**Finding the share of As replaced by P that gives BAs (wurtzite) the wanted mean nearest-neighbour distance**

For BAs (wurtzite), the share of As replaced by P is varied until the mean nearest-neighbour distance is 1.95 Å within 0.01 Å. Each run is an HSE06 calculation in the unnamed plane-wave code. The settings open to us are limited to 0, 25, 50, 75 and 100 %.

At 25 % the result is 2.01 Å. The value is above the target. A single run says nothing about direction, so 50 % is tried as well and gives 1.98 Å. Drawing a straight line through the last two results puts the target near 75 %. Next run at 75 %, the nearest available, gives 1.97 Å. The step helped but fell short. Continuing to 100 % gives 1.95 Å. This is within the tolerance, so the search ends.